The question is at which biaxial strain in the (100) plane the volume per atom of PdPtSi2 (P2_1/m) reaches 14.58 Å³, to within 0.02 Å³. We answer it by calculation with PBEsol in VASP. It is worth stating the constraint explicitly: the only settings available for runs are -3, -2, -1 and 0 %.

A first run at -2 % yields 14.45 Å³.
The value so far is too low. Since stretching a crystal usually gives it more volume, the next setting should lie on the side this indicates, and so we take -1 %, which gives 14.58 Å³.
That lies within the tolerance of the target, so the search ends here.